Locating a required minimum direct gap among crystals of space group P-43m

Aim: to find which of 10 crystals of space group P-43m has a minimum direct gap of 0.9 eV, within 0.1 eV. The minimum direct gap is calculated with LDA in Elk, one candidate at a time. No relaxation was performed at this stage. The structures had already been relaxed with PBEsol. Already available for all candidates is the mean atomic mass, tabulated below.

| candidate | mean atomic mass (u) |
|---|---|
| GaIn3P4 | 67 |
| ScB3N4 | 17 |
| TaAu3S4 | 113 |
| Si3Ge4Sn | 62 |
| Na3CaYS4 | 36 |
| AlB3N4 | 14 |
| TaCu3S4 | 62 |
| Na3CaYTe4 | 79 |
| InB3N4 | 25 |
| Na3CaYSe4 | 57 |

Earlier work on crystals of space group P-43m shows that a higher mean atomic mass is mostly found together with a smaller minimum direct gap, and this is used to direct the search. Candidate 1: InB3N4. Result: 3.4 eV. This is too high, so a crystal with a higher mean atomic mass is taken next: Na3CaYTe4, with 79 u. It gives 2.4 eV. The result exceeds the target. The next candidate therefore has a higher mean atomic mass: TaAu3S4 (113 u), which gives 0.9 eV. The crystal sought has thus been found, and the search is complete.